The task is to identify, among 10 crystals that contain tantalum, a crystal whose density of states near the Fermi level equals 0.457 states/eV per atom within 0.020 states/eV per atom. Calculations are performed with PBEsol in Quantum ESPRESSO 7.5 for one candidate at a time. To guide the search, we use the mean atomic mass, which is known for each candidate and is shown below.

| candidate | structure | mean atomic mass (u) |
|---|---|---|
| HfTaSi2 | Immm | 104 |
| TaRe | Cmmm | 184 |
| TiTaW | Imma | 138 |
| Ta5CN4 | R-3m | 97 |
| Ta2Nb2VN5 | C2/m | 67 |
| Ta2Nb2CrN5 | P-6m2 | 67 |
| TaNb | Cmmm | 137 |
| Ta2VW3 | Cmmm | 161 |
| Zr2TaP3 | I4/mmm | 76 |
| TaRh3 | Cu3Au type | 122 |

Earlier results for crystals that contain tantalum show that those with a higher mean atomic mass mostly also have a higher density of states near the Fermi level, and this guides the choice of the next candidate.

1. The calculation for TiTaW, the first candidate, yields 0.929 states/eV per atom.
2. To bring the value down toward the target, a crystal with a lower mean atomic mass is chosen next: Zr2TaP3, at 76 u, which gives 0.520 states/eV per atom.
3. This is too high, so the next candidate should have a lower mean atomic mass. We choose Ta2Nb2VN5, whose mean atomic mass is 67 u, and obtain 0.464 states/eV per atom.

This lies within the tolerance around the target of 0.457 states/eV per atom, so this crystal is the one sought, found after three runs.